At which biaxial strain in the (111) plane does the mean nearest-neighbour distance of MnSi (P2_13) come to 2.295 Å, within 0.002 Å? I settle this with PET-OMat-S calculations in UPET. I can run the calculations only at the following settings: 0, +1, +2 and +3 %.

At 0 %, the first calculation yields 2.290 Å. The last run left the value too low. Given that stretching a crystal usually moves its atoms apart, the next setting should be +1 %. With it I get 2.301 Å. The search ends without a match. Neighbouring settings 0 % and +1 % bracket the target of 2.295 Å, yet both results stay outside the tolerance. I record 0 % as the closest, with 2.290 Å, and note that linear interpolation puts the target at about +0.5 %.